The aim is to find, among 13 crystals of two elements, one whose cohesive energy is 4.13 eV/atom within 0.10 eV/atom. Candidates are done one at a time, with PBEsol in VASP 6.6.1. The geometries come from an earlier relaxation with r2SCAN.

The candidates and their known mean atomic mass are as follows:

```
candidate    structure  mean atomic mass (u)
BP         zinc blende                  20.9
GaSb       zinc blende                  95.7
CaSe          P6_3/mmc                  59.5
MgTe         NiAs type                  76.0
AlN                R3m                  20.5
GaP        zinc blende                  50.3
ZnTe       zinc blende                  96.5
MgSe          wurtzite                  51.6
SiN               Pnnm                  21.0
SnSe2            I-42d                  92.2
Na3P         ReO3 type                  25.0
CaC2              C2/m                  21.4
TeO3              R-3c                  43.9
```

Earlier results on crystals of two elements give a trend. Where the mean atomic mass is higher, the cohesive energy is mostly lower. The choice of candidate follows it.

The first candidate is MgTe. Its cohesive energy comes out at 3.11 eV/atom. That is too low. The next candidate has a lower mean atomic mass. It is MgSe, at 51.6 u, and it gives 3.57 eV/atom. By a straight line through the last two results, the target lies near a mean atomic mass of 21.9 u. CaC2 comes closest among the rest (21.4 u) and gives 6.16 eV/atom. A linear estimate from the last two results gives a mean atomic mass of about 45.1 u. The nearest remaining candidate is TeO3, with 43.9 u. Its result is 4.15 eV/atom. This is the crystal sought. The search took four runs.